## Screening crystals that contain selenium by Young's modulus

Which of these 12 crystals that contain selenium has a Young's modulus of 66.85 GPa, within 2.00 GPa? We find out by calculating one candidate after another with PET-MAD-S 1.6 in UPET.

The table lists the volume per atom of every candidate, taken from earlier calculations.

```
candidate      structure  volume per atom (Å³)
NaBiTeSe             R3m                30.032
Ge8Sn4Te8Se3S       P3m1                28.081
SnPb3Te2Se2       I4/mmm                31.963
CuAgHgSnSe4          I-4                26.410
K4Se5S                Cm                30.800
MgCdSe2             R-3m                21.727
Hg6Se5S             P3m1                29.187
LiSbSe2             R-3m                23.165
In4Se5S               P1                28.830
ZnCdHg2SeS3         Pmm2                24.904
CsK3Se6               Cm                33.126
Cd4Hg2Te4SeS          C2                32.561
```

In earlier results for crystals that contain selenium, volume per atom and Young's modulus mostly move in opposite directions: a larger volume per atom, a lower Young's modulus. That tells us where to look.

First candidate: K4Se5S. Its Young's modulus comes out at 23.12 GPa.

Too low. So next a crystal with a smaller volume per atom: LiSbSe2, whose volume per atom is 23.165 Å³. It gives 60.50 GPa.

A straight line through the last two results puts the target at a volume per atom of about 21.868 Å³. Of the candidates left, MgCdSe2 comes nearest, at 21.727 Å³, and gives 91.35 GPa.

After three runs, the search ends without a match. The rule behind the search, together with the results, puts the volume per atom of the wanted crystal between 21.727 Å³ and 23.165 Å³, and no candidate we have not yet tried lies in that interval. The nearest result was for LiSbSe2, with 60.50 GPa.